Which of 12 crystals of space group R-3m has an elastic constant C33 of 84.6 GPa, to within 10.0 GPa, is determined by calculating one candidate after another with PBEsol in Quantum ESPRESSO.

Values of mean nearest-neighbour distance from earlier calculations are given below for all candidates.

```
candidate	mean nearest-neighbour distance (Å)
CsInS2	2.845
Zr2CO	2.284
KTlO2	2.416
Ca2PBr	2.889
YAgS2	2.729
InAgSe2	2.785
SrCdF4	2.363
AgHF2	1.471
ScAl2GaN4	2.082
KLaTe2	3.282
Ca2PI	2.949
Ti2CO	2.110
```

The choice of the next candidate was guided by earlier results for crystals of space group R-3m, according to which the elastic constant C33 mostly falls as the mean nearest-neighbour distance rises. The first candidate is Ca2PBr, for which an elastic constant C33 of 57.7 GPa is obtained. This result is too low, so a crystal with a smaller mean nearest-neighbour distance is taken next: InAgSe2, with a mean nearest-neighbour distance of 2.785 Å. It gives 99.6 GPa. This result is too high, so a crystal with a larger mean nearest-neighbour distance is taken next: CsInS2, with a mean nearest-neighbour distance of 2.845 Å. It gives 90.7 GPa. This is within the tolerance of the target, 84.6 GPa, and this crystal is therefore identified as the one sought. The search ended after three runs.